There are 11 crystals of space group Cm that contain phosphorus to choose from. We want one with a formation energy of −0.394 eV/atom, give or take 0.040 eV/atom. We calculate one candidate at a time with PBE in the unnamed code. Earlier calculations give the volume per atom for each candidate. They are listed in the table below.

| candidate | volume per atom (Å³) |
|---|---|
| Al3GaSbAs2P | 24.37 |
| Al2Ga2AsP3 | 21.52 |
| In4SbAs2P | 30.41 |
| AlIn3P2N2 | 19.46 |
| Al2Ga3BP6 | 19.09 |
| ZrWP2O2 | 18.93 |
| Ce2TaPO8 | 12.46 |
| Al4As2PN | 18.92 |
| AlInSbP | 27.96 |
| K4Na2Al2AsP3 | 26.33 |
| Al3GaAsP3 | 21.51 |

Among crystals of space group Cm that contain phosphorus, a larger volume per atom mostly goes with a higher formation energy. This is known from earlier results. It guided my choice.

1. Our first candidate is In4SbAs2P, with a calculated formation energy of −0.186 eV/atom.
2. Since the result is too high, we look for a smaller volume per atom. AlInSbP has 27.96 Å³. Its result is −0.231 eV/atom.
3. The last two results give a linear estimate of about 19.09 Å³ for the volume per atom. Among those left, Al2Ga3BP6 is nearest, at 19.09 Å³. It gives −0.413 eV/atom.

This result is within the tolerance, so the search is over. This is the crystal we wanted.